The question for TaCu3S4 (P-43m) is at which biaxial strain in the (110) plane its mean nearest-neighbour distance reaches 2.312 Å, within 0.001 Å. I am answering it with WC calculations in GPAW 26.7.0. I have set up calculations at -3, -1.5, 0, +1.5 and +3 % only. Settings between these values are not possible.

My first calculation was at 0 %. The result is 2.322 Å.
The value so far was too high. Since stretching a crystal usually moves its atoms apart, I moved to −3 %, on the side this points to, and obtained 2.312 Å.
Since this is within the tolerance, no further runs were needed.